Using GPAW 26.7.0 at the HSE06@PBE level, we searched for the pressure giving ZnAlGaS4 (I-4) a minimum direct gap of 4.010 eV, within 0.007 eV. Before the calculations, the structures were relaxed using r2SCAN. Only 0, 0.5, 1 and 2 GPa can be used as settings for the runs.

A first calculation at 2 GPa yields 4.147 eV. Starting from an extreme setting gave a value above the target. That leaves only the settings on one side, and 0.5 GPa comes next, at 4.053 eV. Linearly, the target should lie near -0.19 GPa. The closest setting available is 0 GPa, and it gives 4.014 eV. This is close enough to 4.010 eV, and the search ends after three runs.

The full sequence of runs is set out below in the order in which they were made.

| pressure (GPa) | minimum direct gap (eV) |
|---|---|
| 2 | 4.147 |
| 0.5 | 4.053 |
| 0 | 4.014 |